We have 10 films that contain oxygen. We want one with an ionisation energy of 5.91 eV, give or take 0.20 eV. Each candidate is calculated in turn with HISS in the unnamed code. Structure relaxation was done separately, with r2SCAN.

Previous calculations already give one property for each candidate. That property is the band gap. The table shows it.

| candidate | crystal structure | film | band gap (eV) |
|---|---|---|---|
| SiO2(101) | P4_12_12 | 12.3 Å | 8.518 |
| Ba3IrO6(010) | C2/m | 6.0 Å | 2.806 |
| NiAsO4(110) | I4_1md | 13.2 Å | 2.006 |
| Sr2FeO3(010) | Immm | 7.6 Å | 2.743 |
| AuO(110) | P2_1/c | 14.0 Å | 0.691 |
| V2O5(100) | Pmmn | 8.8 Å | 3.807 |
| Mg4NiO5(100) | C2/m | 8.6 Å | 0.871 |
| BaSrCa2Sb2O(100) | I4mm | 9.6 Å | 0.705 |
| Cu2O(311) | Pn-3m | 6.4 Å | 2.381 |
| BiVO4(101) | I4_1/a | 4.7 Å | 5.114 |

For films that contain oxygen, band gap and ionisation energy tend to rise together. A larger band gap mostly means a higher ionisation energy. This trend steers the search.

First candidate: Mg4NiO5(100), with an ionisation energy of 4.41 eV. The last result is too low. So the next candidate has a larger band gap: Cu2O(311), at 2.381 eV. It gives 5.84 eV. That crystal meets the target of 5.91 eV. The search ends after two runs.